# Finding the strain along [110] under uniaxial stress that gives HfGeO4 (I4_1/a) the wanted band gap

We look for the strain along [110] under uniaxial stress that gives HfGeO4 (I4_1/a) a band gap of 4.897 eV, within 0.006 eV. Each run is an r2SCAN calculation in the unnamed plane-wave code. You can run the calculation at 0, +0.75, +1.5 and +2.25 %, but at no other setting.

The search starts at 0 %, with a result of 5.022 eV. The result of the first run, at an end setting, is too high. This leaves settings on one side only. So +1.5 % is the next choice. It gives 4.940 eV. A linear estimate from the last two runs gives about +2.29 %. The nearest setting available is +2.25 %. There we get 4.895 eV. We are close enough to 4.897 eV now, so we stop. In total we made three runs.

The following table gives each run from the steps above, in the order they were made.

\begin{tabular}{lr}
\hline
strain (\%) & band gap (eV) \\
\hline
0 & 5.022 \\
1.5 & 4.940 \\
2.25 & 4.895 \\
\hline
\end{tabular}